### Matching a wanted net spin moment per atom among crystals that contain vanadium

There are 14 crystals that contain vanadium to choose from. We want one with a net spin moment per atom of 0.10 μB, give or take 0.01 μB. Each candidate is calculated in turn with optB88-vdW in SIESTA. These calculations start from structures that were already relaxed with PBE+D3(BJ). Earlier calculations give the density of states near the Fermi level of each candidate. The table lists them.

```
candidate          DOS within 0.2 eV of the Fermi level (states/eV per atom)
HfTaVTe6 (P3m1)                                                        0.613
VAsBr (P3m1)                                                           0.713
VMoSe2S2 (P-6m2)                                                       0.390
VInSe2S2 (P-6m2)                                                       0.663
HfVSnTe6 (P3m1)                                                        0.594
VInTe2Se2 (P-6m2)                                                      0.590
VPBr (P3m1)                                                            0.724
VWS4 (P-6m2)                                                           0.376
ZrHfVTe6 (P3m1)                                                        0.490
VPtSe2S2 (C2/m)                                                        0.391
VWSe2S2 (P-6m2)                                                        0.396
V2TeS3 (P3m1)                                                          0.676
HfTiVTe6 (P3m1)                                                        0.513
VPtTe4 (P2/m)                                                          0.613
```

The choice follows a trend seen in earlier results for crystals that contain vanadium. In these crystals, the net spin moment per atom mostly rises with the density of states near the Fermi level. A higher density of states near the Fermi level usually means a larger net spin moment per atom.

1. For HfVSnTe6, the first candidate, the net spin moment per atom is 0.16 μB.
2. The result is above the target. We turn to a crystal with a lower density of states near the Fermi level: ZrHfVTe6, at 0.490 states/eV per atom. Its result is 0.14 μB.
3. That is too high. So the next crystal should have a lower density of states near the Fermi level. We pick VWSe2S2, with 0.396 states/eV per atom. It gives 0.12 μB.
4. To bring the value down, we need a lower density of states near the Fermi level. VWS4 has 0.376 states/eV per atom and gives 0.10 μB.

The result is within the tolerance of the target value. This crystal is the answer.